## Finding a target formation energy among crystals of three elements

Which of 15 crystals of three elements has a formation energy of -2.211 eV/atom, within 0.090 eV/atom? The formation energy is calculated for one candidate at a time, with SevenNet-l3i5 in SevenNet.

For each candidate, the mean nearest-neighbour distance has already been calculated. These values are collected in the following table.

| candidate | mean nearest-neighbour distance (Å) |
|---|---|
| NiPt3As8 (R-3) | 2.44 |
| Y2Sc3N5 (R-3m) | 2.32 |
| YFe2Si2 (I4/mmm) | 2.43 |
| HfTa3O8 (Cmmm) | 2.17 |
| In2CO (R3m) | 2.19 |
| Lu3In2P5 (C2/m) | 2.75 |
| ZnAlAu (half-Heusler) | 2.64 |
| Li2PtSb (F-43m) | 2.75 |
| ZrGeO4 (Pc) | 1.89 |
| NaCuO2 (Cmc2_1) | 1.98 |
| AlIn3O6 (Cm) | 2.01 |
| Cd2SiO4 (spinel) | 1.87 |
| BaSO3 (Pnma) | 1.79 |
| ZnHgF3 (R-3c) | 2.19 |
| Sc2InN3 (C2/m) | 2.27 |

In earlier results for crystals of three elements, the mean nearest-neighbour distance and the formation energy mostly rise together: a larger mean nearest-neighbour distance goes with a higher formation energy. This is used to select the next candidate.

The search opens with NaCuO2. Its formation energy is -0.950 eV/atom. The result exceeds the target. The next candidate therefore has a smaller mean nearest-neighbour distance: BaSO3 (1.79 Å), which gives -2.187 eV/atom. With this value the target of -2.211 eV/atom is met within the tolerance, and this crystal is taken as the one sought.